Goal: find which of 8 crystals that contain scandium comes to a density of 5.237 g/cm³, within 0.040 g/cm³. I ran r2SCAN in the unnamed code, one candidate after another. I had the mean atomic mass for every candidate beforehand. Here it is:

```
candidate   structure  mean atomic mass (u)
LuScO3         I4/mcm                  53.6
Sc3RuC4          Immm                  35.5
LuYSc2O6         Imm2                  45.0
Sc3GaN4          Pmmm                  32.6
Sc5AlN6         P-3m1                  28.0
ScZn2Te3Cl      P-6m2                  84.9
YSc4InN6           Cm                  39.0
Sc5InN6         P-3m1                  35.3
```

Among crystals that contain scandium, a higher mean atomic mass has mostly gone with a higher density in earlier results, so I let that guide which candidate to try. First candidate: LuYSc2O6, with 6.029 g/cm³. Too high. I moved to Sc5AlN6, whose mean atomic mass is lower at 28.0 u, and got 4.280 g/cm³. The linear estimate from the last two points gives a mean atomic mass of about 37.3 u. Of the remaining crystals, YSc4InN6 comes closest at 39.0 u, with 5.324 g/cm³. Linear estimate: mean atomic mass of about 38.1 u. Nearest candidate left: Sc3RuC4 (35.5 u), result 5.123 g/cm³. After four runs, the search ends without a match. Going by the results so far and the rule I used to pick candidates, the crystal I am after should have a mean atomic mass between 35.5 u and 39.0 u, but none of the untried candidates falls in that range. The closest I got was YSc4InN6, at 5.324 g/cm³.